## A search among crystals of the WC type for a given volume per atom

The search looks among 12 crystals of the WC type for one with a volume per atom of 24.09 Å³ ± 0.30 Å³. Candidates are calculated one by one with optB86b-vdW in VASP.

Known values of mean atomic mass for all candidates:

```json
[
  {"candidate": "TaN", "mean atomic mass (u)": 97.48},
  {"candidate": "ZrTe", "mean atomic mass (u)": 109.41},
  {"candidate": "CoCu", "mean atomic mass (u)": 61.24},
  {"candidate": "ZrN", "mean atomic mass (u)": 52.62},
  {"candidate": "ZnCo", "mean atomic mass (u)": 62.16},
  {"candidate": "VN", "mean atomic mass (u)": 32.47},
  {"candidate": "CoAg", "mean atomic mass (u)": 83.40},
  {"candidate": "CdCo", "mean atomic mass (u)": 85.67},
  {"candidate": "MnCo", "mean atomic mass (u)": 56.94},
  {"candidate": "TiAl", "mean atomic mass (u)": 37.42},
  {"candidate": "NbN", "mean atomic mass (u)": 53.46},
  {"candidate": "SiC", "mean atomic mass (u)": 20.05}
]
```

Earlier results show a trend for crystals of the WC type. Those whose mean atomic mass is higher mostly have a larger volume per atom, and this guides the selection.

Candidate 1, TaN, yields 10.82 Å³.

That is too low, so a crystal with a higher mean atomic mass comes next: ZrTe, with a mean atomic mass of 109.41 u. It gives 23.89 Å³.

This is the crystal the search was looking for.